A screen of crystals of four elements by density

This part of the data set asks which of 12 crystals of four elements has a density of 3.28 g/cm³, within 0.20 g/cm³. The density is calculated for one candidate at a time with SevenNet-0+D3(BJ) in SevenNet 0.13.0. The following table shows the mean atomic mass of all candidates, known in advance.

```
candidate   structure  mean atomic mass (u)
BaLiGaF6        P-31c                  36.4
Ca4SbPO          I4mm                  47.0
ZnBe2Cd3O6         P1                  43.1
KLaTi2O6       P4/mmm                  37.0
Hf2GeSnO8        Cmm2                  56.4
Zr2SiSnO8        Imm2                  38.1
Sr2ZrSnO6        C2/m                  48.1
NaSr3SbO6        R-3c                  45.8
ZrTa2HgO8          Cm                  65.1
Ba3HfSn2O9     P4/mmm                  64.8
Sc2TiSiO7          Cm                  25.3
Li2GePbS4         I-4                  52.7
```

Earlier results for crystals of four elements show that those with a higher mean atomic mass mostly have a higher density. This guides the choice of candidates.

Li2GePbS4 is calculated first, with a result of 3.82 g/cm³.

That is above the target. The next candidate therefore has a lower mean atomic mass: Ca4SbPO, at 47.0 u, which gives 3.36 g/cm³.

With this result the search is complete. It took two runs in total.